We searched for the pressure that gave LaAl2 (cubic Laves) a volume per atom of 20.632 Å³, within 0.080 Å³. The calculations used PBEsol in GPAW. The answer had to come from runs at 0, 1.5, 3, 4.5 and 6 GPa. Those were the only settings allowed.

First we tried 6 GPa. That gave 20.337 Å³.

So far the result was too low. It is known that pressure lowers the volume per atom. That pointed to 3 GPa as the next setting. The run gave 21.042 Å³.

Fitting a straight line to the last two points gave about 4.7 GPa. At 4.5 GPa, the nearest available setting, the value was 20.676 Å³.

The target was 20.632 Å³, and this result fell within the tolerance. The search ended.